The goal here is to find, among 11 crystals of two elements, one with a maximum zone-centre phonon frequency without LO shift of 305 cm⁻¹, within 4 cm⁻¹. Candidates were calculated one after another with EAM in LAMMPS 22 Jul 2025. We already know the mean atomic mass for all candidates, as shown below.

```
candidate     structure  mean atomic mass (u)
PdPt             P4/mmm                   151
TaW6                R-3                   183
Al4Pt            I4/mmm                    61
CoAg3              R-3m                    96
TiMo4              Fmmm                    86
Ag5Pt3               Pm                   141
Cu3Pd2             R-3m                    81
AgAu4              C2/m                   179
Zr2Ta              P3m1                   121
Al2Cu      antifluorite                    39
CoPt          NiAs type                   127
```

Among crystals of two elements, a higher mean atomic mass has mostly gone with a lower maximum zone-centre phonon frequency without LO shift in earlier results, and the search uses this.

Starting with Al2Cu, the calculated maximum zone-centre phonon frequency without LO shift is 322 cm⁻¹. That is too high, so a crystal with a higher mean atomic mass comes next: Al4Pt, with a mean atomic mass of 61 u. It gives 302 cm⁻¹. This crystal is the one we were looking for, so the search stops here.